The volume per atom is to be calculated with AM05 in SIESTA 5.4.2, one crystal at a time, until one of 11 crystals of space group R-3m is found with a value of 19.239 Å³, within 0.900 Å³.

Known values of the mean atomic mass for the candidates are as follows.

```
candidate  mean atomic mass (u)
ZrC                       51.62
BaSrO2                    64.24
InCuO2                    52.59
TiZn                      56.62
K2BrCl                    48.39
GaCuO2                    41.32
CuAuO2                    73.13
K4HgAs2                   72.40
SiC                       20.05
AlCuO2                    30.63
Li4Tl2SeC                 65.94
```

Among crystals of space group R-3m, a higher mean atomic mass has mostly gone together with a larger volume per atom in earlier results. The search uses this as a guide. Candidate 1 is TiZn, giving 15.089 Å³. Because the last result falls short of the target, BaSrO2 is taken next for its higher mean atomic mass of 64.24 u. Its result is 19.095 Å³. With this the search is complete. This crystal meets the target of 19.239 Å³ within the tolerance.